The question is at which biaxial strain in the (0001) plane the minimum direct gap of BiBr3 (P6_322) reaches 2.184 eV, within 0.006 eV. Calculations with rev-vdW-DF2 in Quantum ESPRESSO are used to answer it. Runs can be carried out at -4.5, -3, -1.5 and 0 %, and at no other setting.

A first run at 0 % gives 2.214 eV. The opening run, at an outermost setting, returned a value above the target. All remaining candidates lie on one side of it. The search continues with -3 %, which gives 2.144 eV. A straight line through the last two runs reaches the target at about -1.3 %. The nearest available setting is -1.5 %, which gives 2.186 eV. The target of 2.184 eV is thus met within the tolerance. The search ends after three runs.